Volume per atom of SiGe8C7 (P3m1) tuned by pressure

Aim of this series: the pressure giving SiGe8C7 (P3m1) a volume per atom of 13.440 Å³ within 0.020 Å³, found from runs with rev-vdW-DF2 in VASP 6.6.1. Runs were possible only at 0, 0.5, 1, 1.5 and 2 GPa.

Started at 0 GPa. Result: 13.771 Å³.

The value so far was too high. Since pressure lowers the volume per atom, the next run used 0.5 GPa, on the side this pointed to, and gave 13.658 Å³.

Fitting a straight line to the last two runs gave about 1.46 GPa. The closest setting on hand, 1.5 GPa, was run next and gave 13.440 Å³.

That met the target within the tolerance. The search was closed after three runs.

The runs were as follows, in the order they were done.

```
pressure (GPa)  volume per atom (Å³)
0                             13.771
0.5                           13.658
1.5                           13.440
```